We now use the unnamed code and r2SCAN to find out at what pressure the lattice parameter c of ScInW2O8 (P-3m1) comes to 6.77 Å, allowing a tolerance of 0.03 Å. Only the following settings are available for the runs: 0, 2, 4, 6 and 8 GPa.

Our first calculation is at 0 GPa. The result is 7.32 Å. With the value currently too high, we can use the fact that pressure usually shortens the lattice parameters. This points us to 2 GPa, which gives 7.07 Å. If we draw a straight line through the last two results, it meets the target at roughly 4.4 GPa. We therefore run at 4 GPa, the closest available setting, and get 6.91 Å. The last two runs define a straight line, which crosses the target near 5.8 GPa. The closest setting on offer is 6 GPa. It gives 6.78 Å. The result is close enough to the target value of 6.77 Å, so no further runs are needed.